Among 13 crystals that contain arsenic, we look for one whose minimum direct gap equals 0.440 eV, within 0.080 eV, calculating one candidate after another with PBE+D3 in CP2K 2026.2. The table below lists the known mean atomic mass for every candidate.

```
candidate      structure  mean atomic mass (u)
Al2In3As4P           R3m                  72.9
MgCdAs2O7             C2                  36.2
AlIn7AsP7             Pm                  70.2
Al2AsP               R3m                  40.0
Al2GaAs2P          I-4m2                  50.8
AlBAs2              P3m1                  46.9
Ag2PbAsI            P3m1                 125.0
AlBAsN             P-6m2                  31.7
K4CdAs2             R-3m                  59.8
Al4SbAs3            P3m1                  56.8
Al3Ga4SbAs6        I-4m2                  66.5
BAs          zinc blende                  42.9
Mg3As2             Pn-3m                  44.6
```

Earlier results for crystals that contain arsenic show that those with a higher mean atomic mass mostly have a smaller minimum direct gap. This guides the choice of the next candidate.

We start with MgCdAs2O7, which gives 2.240 eV. The result lies above the target. We move to a higher mean atomic mass and take Al2In3As4P (72.9 u), which yields 0.308 eV. A linear estimate from the last two results points to a mean atomic mass near 70.4 u. The closest remaining candidate is AlIn7AsP7, at 70.2 u, and it yields 0.491 eV. The search therefore ends with this crystal as the one sought.